### Finding a wanted maximum zone-centre phonon frequency without LO shift among crystals that contain indium

Which of 11 crystals that contain indium has a maximum zone-centre phonon frequency without LO shift of 306.1 cm⁻¹, to within 20.0 cm⁻¹? We calculate the maximum zone-centre phonon frequency without LO shift one candidate at a time with PBEsol in GPAW.

For each candidate the volume per atom is already known from earlier calculations:

```
candidate   structure  volume per atom (Å³)
InBP2            P3m1                 17.69
In2CS            P3m1                 20.47
CrIn2O6         P-31m                 11.14
AlInCO         P6_3mc                 12.30
MnInCl3           R3m                 24.51
GaInS2         Pmn2_1                 21.11
Al2InSb2As       Imm2                 28.59
GaInTe3      P6_3/mmc                 31.30
InAu2        P6_3/mmc                 18.66
InCu3O2          R-3m                 15.36
Li3In           Fm-3m                 17.87
```

Earlier work on crystals that contain indium shows that their maximum zone-centre phonon frequencies without LO shift mostly fall as their volumes per atom grow, so the volume per atom of a candidate is a fair guide to its maximum zone-centre phonon frequency without LO shift.

For In2CS, the first candidate, the maximum zone-centre phonon frequency without LO shift is 531.5 cm⁻¹. Too high, so we pick a larger volume per atom. For Al2InSb2As, with 28.59 Å³, we get 336.6 cm⁻¹. Linear estimation from the last two results points to a volume per atom of about 29.86 Å³. Next is GaInTe3, closest at 31.30 Å³, giving 214.9 cm⁻¹. We did not find the crystal we were looking for. The results and the guiding rule narrow the volume per atom down to the range from 28.59 Å³ to 31.30 Å³, yet no untried candidate on our list sits inside it. Of everything computed, Al2InSb2As's value of 336.6 cm⁻¹ came closest.